The density of NaYAsBr (P4/mmm) as a function of biaxial strain in the (001) plane

We search for the biaxial strain in the (001) plane that brings the density of NaYAsBr (P4/mmm) to 4.522 g/cm³ within 0.008 g/cm³, using CHGNet 0.3.0 in the chgnet package. Runs are available at -3, -2, -1 and 0 % and at no other setting.

Our first run uses 0 % and returns 4.357 g/cm³. It is known that stretching a crystal usually lowers its density. As the present result is too low, the search continues with -1 % and finds 4.409 g/cm³. A straight line through the last two runs reaches the target at about -3.2 %. The nearest available setting, -3 %, gives 4.527 g/cm³. This falls inside the tolerance, and no further run is needed.